The task: find the biaxial strain in the (0001) plane at which Ga3InTe4 (P3m1) has a band gap of 0.329 eV, within 0.020 eV. We use PBE+D3(BJ) in VASP 6.6.1 for each run. Pick from -1.6, -0.8, 0 and +1.6 %. Those are the only settings we can run.

We start at 0 %. The result is 0.213 eV. The result is too low. To see which way to go, we need a second run. At -0.8 % we get 0.267 eV. A straight line through the last two points meets the target at roughly -1.72 %. So we try -1.6 % next. The result is 0.323 eV. Good, that is within the tolerance. No more runs are needed.